## Sb4Te3Se3 (C2/m): choosing the share of Sb replaced by Bi to reach a given lattice parameter b

This section determines the share of Sb replaced by Bi at which Sb4Te3Se3 (C2/m) has a lattice parameter b of 4.19 Å, to within 0.01 Å, using r2SCAN+D3(BJ) calculations in VASP. Only a fixed set of settings could be run, namely 0, 25, 50, 75 and 100 %.

My first calculation was made at 75 % and gave 4.25 Å.

The value was too high. Since one run alone does not indicate the direction, a second run followed at 50 %, giving 4.22 Å.

According to a linear estimate, the target lies at about 25 %. The run at 25 %, as close to this as the settings allow, gave 4.19 Å.

The result meets the target of 4.19 Å within the tolerance, which ended the search after three runs.